Among 13 films that contain tellurium, which one has an ionisation energy of 6.4 eV (within 0.1 eV)? We compute candidates singly with HSE06@PBE in GPAW 26.7.0. The calculations start from structures already relaxed with r2SCAN. The table below lists the band gap for each candidate, taken from earlier calculations.

| candidate | crystal structure | film | band gap (eV) |
|---|---|---|---|
| Cd3TeSeS(100) | Imm2 | 4.4 Å | 2.37 |
| Zn2TeS(11-20) | R3m | 4.0 Å | 3.61 |
| Cs2Te3(110) | Cmc2_1 | 6.9 Å | 1.87 |
| GaTlTe2(100) | I4/mcm | 8.4 Å | 1.33 |
| Cd4TeSeS2(010) | Cm | 8.6 Å | 2.28 |
| Pb4TeSeS2(100) | C2/m | 14.0 Å | 1.71 |
| MgCd2Te2Se(11-20) | P3m1 | 8.9 Å | 2.43 |
| MgPb2Te2Se(110) | I4mm | 9.4 Å | 1.18 |
| ZnCdHgTe3(010) | Imm2 | 4.5 Å | 2.30 |
| MgHg2Te3(100) | I-4m2 | 6.9 Å | 1.69 |
| NaLaTe2(10-10) | R-3m | 4.0 Å | 1.69 |
| YTeCl(11-20) | P6_3mc | 8.5 Å | 2.78 |
| ZnCd2TeSe2(11-20) | P3m1 | 4.4 Å | 2.78 |

For films that contain tellurium, earlier results link a larger band gap mostly to a higher ionisation energy. We pick candidates with this in mind.

The search begins with Cd4TeSeS2(010) and obtains 6.2 eV.

That is too low, so we take a crystal with a larger band gap: MgCd2Te2Se(11-20), with 2.43 eV. It gives 6.0 eV.

MgCd2Te2Se(11-20) goes against the rule of thumb and moves away from the target. The band gap alone does not decide, and we go on. Since the value is too low, we choose YTeCl(11-20), with a larger band gap of 2.78 eV, and obtain 5.8 eV.

The rule of thumb fails for YTeCl(11-20): its result moves away from the target. The band gap is not all that counts, and the search continues. Since the value is too low, we choose Zn2TeS(11-20), with a larger band gap of 3.61 eV, and obtain 6.4 eV.

This meets the target 6.4 eV, so this crystal is the one we look for. The search ends after four runs.